The question is which of 14 crystals that contain palladium has a mean nearest-neighbour distance of 2.595 Å, within 0.020 Å. The mean nearest-neighbour distance is calculated with r2SCAN in VASP, one candidate at a time. The table below gives the known mean atomic mass of each candidate.

```
candidate           mean atomic mass (u)
NiPd3Ir2Si3 (Pm)                   94.07
NiPd2Si6 (I4/mmm)                  48.89
PdTe (zinc blende)                117.01
Pd7Se2 (P2_1/c)                   100.32
Pd2Sb2PI (P2_1)                   102.37
VPdPt (Fddd)                      117.48
Ba2Pd4Bi3As (I4mm)                140.22
PdTe (rock salt)                  117.01
PdAsSe (P2_13)                     86.77
CdPd (CsCl type)                  109.41
TiPdSi2 (P4/mmm)                   52.61
Li3Pd (I4/mmm)                     31.81
Pd2SiGe (P2_1/m)                   78.39
Pd3Sn (Fm-3m)                     109.49
```

Earlier results for crystals that contain palladium show that those with a higher mean atomic mass mostly have a larger mean nearest-neighbour distance. That is a useful guide when choosing the next candidate.

1. First up is NiPd3Ir2Si3, with a mean nearest-neighbour distance of 2.367 Å.
2. Too low. A higher mean atomic mass should help, so Ba2Pd4Bi3As is next, with a mean atomic mass of 140.22 u, and it gives 2.832 Å.
3. Too high. A lower mean atomic mass should help, so Pd2Sb2PI is next, with a mean atomic mass of 102.37 u, and it gives 2.603 Å.

So this crystal is the one, found after three runs.